Goal: find the biaxial strain in the (001) plane that gives SiGe (P2_1/m) a mean nearest-neighbour distance of 2.356 Å, to within 0.002 Å. Each run is a PBEsol calculation in the unnamed code. The available settings are -2, -1, 0, +1 and +2 %. No other settings can be run.

First run: 0 %, giving 2.374 Å. Because stretching a crystal usually moves its atoms apart, a result that is too high calls for a move toward -2 %. That run gives 2.356 Å. The result meets the tolerance. We stop here.